**Which of the crystals that contain calcium reaches the wanted mean nearest-neighbour distance**

Calculations with PBE in VASP are used to find which of 11 crystals that contain calcium has a mean nearest-neighbour distance of 2.5055 Å. Candidates are taken one by one, and a deviation of up to 0.0300 Å is accepted.

The candidates and their known mean atomic masses are as follows.

\begin{tabular}{lrr}
\hline
candidate & structure & mean atomic mass (u) \\
\hline
CaScSiH & P-6m2 & 28.5 \\
CaLa2TiO6 & R-3 & 46.2 \\
Ca2Hg3Sn & R-3m & 133.4 \\
Ca2Zn3Si & R-3m & 50.7 \\
CaZnCd2O4 & P-42m & 49.3 \\
CaCo2Ge2 & I4/mmm & 60.6 \\
BaCaYSbO6 & F-43m & 48.4 \\
Ca3BiPO7 & I4mm & 39.3 \\
Ca2TaSnO6 & P4/mmm & 47.6 \\
BaSrCaMoO6 & F-43m & 45.7 \\
Sr2CaZr2O7 & I4mm & 42.5 \\
\hline
\end{tabular}

Previous results for crystals that contain calcium suggest a link: a higher mean atomic mass mostly comes with a larger mean nearest-neighbour distance. The choice of candidates follows this.

First comes CaZnCd2O4, with a mean nearest-neighbour distance of 2.1044 Å.

That is too low, so the next candidate has a higher mean atomic mass: CaCo2Ge2, with 60.6 u. It gives 2.4933 Å.

This is the crystal the search was aiming for.